The aim is to find the thickness of a film with (110) faces at which InAs (zinc blende) has an ionisation energy of 4.916 eV, to within 0.004 eV. Each trial setting is calculated with PBE+D4 using CP2K 2026.2. The structures were not relaxed with the method used for these calculations. They come from an earlier relaxation with PBE. Runs are available at 4.4, 6.5, 8.7 and 10.9 Å and at no other settings.

At 6.5 Å, the starting point, the calculation yields 4.928 eV.

Since the result is above the target and one run gives no direction, we add a run at 4.4 Å, which yields 5.142 eV.

The result went in the wrong direction, so we turn around to 8.7 Å, which gives 4.917 eV.

The result is close enough to the target of 4.916 eV, and no further runs are needed.